A crystal with a density of 7.38 g/cm³ within 0.10 g/cm³ is sought among 14 crystals that contain selenium. The calculations, performed one candidate at a time, employ PET-OMat-S in UPET.

The following table gives the known mean atomic mass for all candidates.

| candidate | mean atomic mass (u) |
|---|---|
| Mg3PbSe2S2 (Cmmm) | 63 |
| TiZnCu2Se2S2 (Fmm2) | 58 |
| Nd2SeO2 (P-3m1) | 80 |
| ZrCu2PbSe4 (Pm) | 93 |
| Mg2Zn3SeS4 (R3m) | 45 |
| Zn2Cd3Se2S3 (Cm) | 72 |
| Hg4Se3S (P-43m) | 134 |
| MgZn2SeS2 (P3m1) | 50 |
| Be2CdHgSe4 (P3m1) | 81 |
| MgCd5Te3Se3 (P3m1) | 101 |
| Cu3Se2 (P-42_1m) | 70 |
| Zn6Cd2Se3S5 (P3m1) | 63 |
| Li2NbBiSe6 (P4/m) | 79 |
| BeCd5Te4Se2 (P3m1) | 103 |

Within crystals that contain selenium, a higher mean atomic mass has mostly been found together with a higher density in previous results, and this observation informs which candidate is examined next. The first candidate is Li2NbBiSe6, with a calculated density of 4.94 g/cm³. The value lies below the target. The next candidate, Hg4Se3S, has a higher mean atomic mass of 134 u and gives 7.45 g/cm³. After two runs, Hg4Se3S is found to meet the target, with 7.45 g/cm³.